# Finding the pressure that gives ScInW2O8 (P-3m1) a chosen minimum direct gap

In this part I wanted to find out at which pressure the minimum direct gap of ScInW2O8 (P-3m1) reaches 2.69 eV, within 0.05 eV. To answer this I ran calculations with LDA in VASP. Before these calculations, I had relaxed the crystal structures with r2SCAN. The settings available to me were 0, 2, 4, 6 and 8 GPa, and no others.

The first calculation was at 0 GPa, and the result was 3.36 eV. Since I had started at one end of the range and the result was too high, I could only move in one direction. I chose 4 GPa next, and it gave 2.68 eV. Because this result is within the tolerance of the target, I did not need any further runs. Between the runs, the value should pass exactly 2.69 eV at about 3.94 GPa, according to an interpolation.